**Finding a crystal with a given maximum zone-centre phonon frequency without LO shift among crystals of the WC type**

We are looking for a maximum zone-centre phonon frequency without LO shift of 389 cm⁻¹, within 10 cm⁻¹, among 12 crystals of the WC type. The maximum zone-centre phonon frequency without LO shift is calculated for one crystal at a time, with PBEsol in VASP. We start from the mean nearest-neighbour distance of the candidates, which earlier calculations provide:

| candidate | mean nearest-neighbour distance (Å) |
|---|---|
| TaN | 2.218 |
| TiAl | 2.835 |
| CuAg | 2.690 |
| AgSn | 2.957 |
| NiAg | 2.674 |
| CoRh | 2.561 |
| TiS | 2.449 |
| NiPd | 2.590 |
| AlCo | 2.442 |
| TaAl | 2.846 |
| AgMo | 2.738 |
| YNb | 3.149 |

To choose the next candidate, we use a trend from earlier results for crystals of the WC type: where the mean nearest-neighbour distance is larger, the maximum zone-centre phonon frequency without LO shift is mostly lower.

First up is AlCo, with a result of 401 cm⁻¹.

Too high a result points to a larger mean nearest-neighbour distance, and TiS, at 2.449 Å, is calculated next, yielding 388 cm⁻¹.

That matches the target of 389 cm⁻¹, so the search ends with this crystal.